The search covers 9 point defects in crystals that contain cadmium, with the goal of a change in volume per atom of −0.361 % to within 0.050 %. Candidates are calculated one by one with PET-OMat-S+D3(BJ) as implemented in UPET. The table below lists the distance to the site's neighbours of each candidate, taken from earlier calculations.

```
candidate  crystal structure                      defect  mean distance to neighbours (Å)
InCdAgSe3                 Cm  Al-doped, cell of 36 atoms                           2.4301
ZnCdTe2                 P3m1                    11.1% In                           2.8123
Cd4Se3S                  R3m                      25% Au                           2.5398
CdS              zinc blende  Si-doped, cell of 32 atoms                           2.4525
ZnCdSeS                 Pmm2   P-doped, cell of 32 atoms                           2.3808
ZnCdTeSe                 R3m  Ag-doped, cell of 28 atoms                           2.7100
Cr2CdO4               spinel  In-doped, cell of 28 atoms                           2.0885
Cd2SeS                  P3m1                    11.1% Cl                           2.8098
Al2CdS4               spinel  Si-doped, cell of 28 atoms                           2.3715
```

For point defects in crystals that contain cadmium, earlier results show a general trend: where the distance to the site's neighbours is larger, the change in volume per atom is mostly larger. This trend guides the choice. The search begins with ZnCdTe2 with 11.1% In, and the calculation gives 0.384 %. The result lies above the target, so the search turns to Ag-doped ZnCdTeSe, whose distance to the site's neighbours of 2.7100 Å is smaller. Its calculated value is 0.273 %. Drawing a straight line through the two most recent results points to a distance to the site's neighbours near 2.1257 Å. Among the crystals left, In-doped Cr2CdO4, at 2.0885 Å, is nearest, and its result is −0.359 %. This crystal meets the target of −0.361 % within the tolerance, and the search ends after three runs.